We search 13 crystals that contain phosphorus for one with a Young's modulus of 220 GPa to within 10 GPa. Candidates are calculated one after another using r2SCAN in the unnamed plane-wave code. For each candidate, the volume per atom from earlier calculations is given in the table below.

| candidate | volume per atom (Å³) |
|---|---|
| In4SbAs2P (P3m1) | 29.4 |
| ZrNiP2 (P4/nmm) | 14.5 |
| Mn2FeP6C6 (P-31m) | 16.7 |
| AlGaIn2AsP3 (Cm) | 23.5 |
| Li4Zn4AsP3 (P-43m) | 15.9 |
| B6PN5 (Cm) | 6.8 |
| GaPO4 (I-4) | 14.9 |
| TaNbP2O10 (P4mm) | 12.0 |
| In6SbAsP4 (C222) | 27.6 |
| Al3CuP2Te2 (P-4m2) | 23.7 |
| ZnSiP2 (I-42d) | 18.9 |
| WP2 (P-6m2) | 16.5 |
| MoP (NiAs type) | 14.4 |

The choice of the next candidate follows a tendency seen in earlier results for crystals that contain phosphorus, where a larger volume per atom mostly goes with a lower Young's modulus. The search begins with MoP. Its Young's modulus is 376 GPa. The result lies above the target. Moving to a larger volume per atom, we calculate ZnSiP2 (volume per atom 18.9 Å³) and find 148 GPa. A linear estimate from the last two results places the target near a volume per atom of 17.5 Å³. The closest remaining candidate is Mn2FeP6C6 (16.7 Å³), which yields 82 GPa. Against the expected trend, Mn2FeP6C6 moves the result away from the target, which shows that the volume per atom is not all that counts. We continue the search. Since the result is too low, the next candidate should have a smaller volume per atom. We choose ZrNiP2, with 14.5 Å³, and obtain 214 GPa. This crystal is therefore the one that was sought, and the search ends after four runs.